Among 8 crystals of space group Pmm2 that contain nitrogen, we seek one with a minimum direct gap of 1.1 eV (within 0.1 eV). Candidates are calculated singly, with HSE06 in VASP 6.6.1, until one meets this. The geometries were not relaxed with the method used here but beforehand with PBE.

The mean atomic mass is already known for every candidate and is listed in the table below.

```
candidate,mean atomic mass (u)
YScIn2N4,52.4
TaNb3N4,64.5
Sc2AlGaN4,30.3
AlGaIn2N4,47.8
YSc6InN8,36.6
BC2N,12.2
Sc3GaN4,32.6
YSc6GaN8,33.8
```

Earlier results for crystals of space group Pmm2 that contain nitrogen show that those with a higher mean atomic mass mostly have a smaller minimum direct gap. This guides the choice of the next candidate. For the first candidate, YSc6InN8, the minimum direct gap comes out at 1.3 eV. The result is above the target. We therefore move to a higher mean atomic mass and take AlGaIn2N4 (47.8 u), which gives 1.5 eV. With AlGaIn2N4 the value moved in the wrong direction, which shows that mean atomic mass does not decide everything. The search continues. As the result lies above the target, the next choice is YScIn2N4, with a higher mean atomic mass of 52.4 u. It gives 2.5 eV. This goes against the rule of thumb: YScIn2N4 lies further from the target than before. Mean atomic mass is therefore not all that matters, and we carry on. Since the value exceeds the target, the next candidate should have a higher mean atomic mass. This is TaNb3N4, at 64.5 u, which yields 1.2 eV. Since this agrees with 1.1 eV, the crystal sought has been found, after four runs.